## A search over crystals with the cubic perovskite structure for a given formation energy

We want to find, among 11 crystals with the cubic perovskite structure, one with a formation energy of −1.668 eV/atom, give or take 0.090 eV/atom. I calculate the formation energy with LAK in VASP for one candidate after the other. We already have the volume per atom of each candidate from earlier calculations. I have listed them here:

| candidate | volume per atom (Å³) |
|---|---|
| SrHfO3 | 14.07 |
| MgAgF3 | 11.98 |
| PbTiO3 | 12.53 |
| VClF3 | 12.52 |
| CsPbBr3 | 42.62 |
| CsPbF3 | 22.48 |
| CsPbI3 | 52.76 |
| LaMnO3 | 12.24 |
| KBiO3 | 15.19 |
| CsPbCl3 | 36.91 |
| BaZrO3 | 15.24 |

Earlier results for crystals with the cubic perovskite structure show that those with a larger volume per atom mostly have a higher formation energy, so I used that to guide the choice. I started with CsPbF3, which gave −2.897 eV/atom. Since the result is below the target, I moved to a larger volume per atom and took CsPbBr3 (42.62 Å³), which gave −1.662 eV/atom. Since that is close enough to −1.668 eV/atom, this crystal is the one the search was meant to find, and the search ends after two runs.